Finding the pressure that gives TiS2 (rutile) a target volume per atom

The question here is at which pressure the volume per atom of TiS2 (rutile) reaches 19.03 Å³, within 0.05 Å³, and we answer it with HSE06 calculations in the unnamed plane-wave code. Only the settings 0, 2, 4 and 6 GPa are available for runs, so the search is limited to these.

The first run, at 0 GPa, gives 19.43 Å³. Our current value is too high. Physics points the way here: pressure lowers the volume per atom. Following that, we moved to 4 GPa and obtained 18.67 Å³. The linear estimate from the last two runs is about 2.1 GPa. The closest setting we can use is 2 GPa, which yields 19.03 Å³. The result is within the tolerance, which completes the search after three runs.